Goal: a band gap of 4.289 eV, within 0.200 eV, among 11 crystals that contain rubidium. Method PBEsol+D3, program GPAW, one crystal per run. Before the runs, all structures had been relaxed with r2SCAN.

Known mean atomic mass for all candidates:

| candidate | mean atomic mass (u) |
|---|---|
| RbCd6Au4 (P-6m2) | 140.7 |
| Rb12IBr10Cl (C2/m) | 82.8 |
| RbAl6Au4 (P-6m2) | 94.1 |
| RbAgO (I4/mmm) | 69.8 |
| RbTl6Au4 (P-6m2) | 190.9 |
| RbZn2BBr2O3 (R32) | 48.3 |
| RbSrCO3F (P-6m2) | 36.0 |
| Rb6Br5Cl (C2/m) | 79.0 |
| Rb6IBr5 (C2/m) | 86.6 |
| RbIn6Au4 (P-6m2) | 142.0 |
| RbGa6Au4 (P-6m2) | 117.4 |

Guide for the search: in earlier results for crystals that contain rubidium, band gap mostly falls as mean atomic mass rises, a higher mean atomic mass going with a smaller band gap.

First candidate: RbZn2BBr2O3. Band gap: 3.689 eV.

To bring the result up, RbSrCO3F is calculated next, with a lower mean atomic mass of 36.0 u. It gives 4.186 eV.

This crystal fits. No further candidates checked.